## A chosen electron affinity sought among single layers

A crystal with an electron affinity of 1.4 eV, within 0.1 eV, was sought among 12 single layers. The electron affinity was calculated for one candidate after another with PBEsol in GPAW.

Listed below is the band gap of each candidate, taken from earlier calculations.

| candidate | band gap (eV) |
|---|---|
| BaIn2Te4 | 0.6 |
| AsP | 0.5 |
| AlHO2 | 4.3 |
| SbCl3 | 2.8 |
| Na2ReBr6 | 1.1 |
| BiAsN2F2 | 2.4 |
| GaIn5Te3Se3 | 1.6 |
| GaIn2S3 | 2.1 |
| TlF | 3.5 |
| TaReSe4 | 1.2 |
| Zr3TeS5 | 0.6 |
| InGeBiSe4 | 0.7 |

Among single layers, earlier results indicate that the electron affinity is mostly smaller where the band gap is larger. This served as a guide in the search.

The first calculation was done for TaReSe4 and gave an electron affinity of 4.1 eV. To bring the result down, AlHO2 was taken next, as its band gap of 4.3 eV is larger. It gave 1.4 eV. This lies within the tolerance, and the search was stopped after two runs, with this crystal as the result.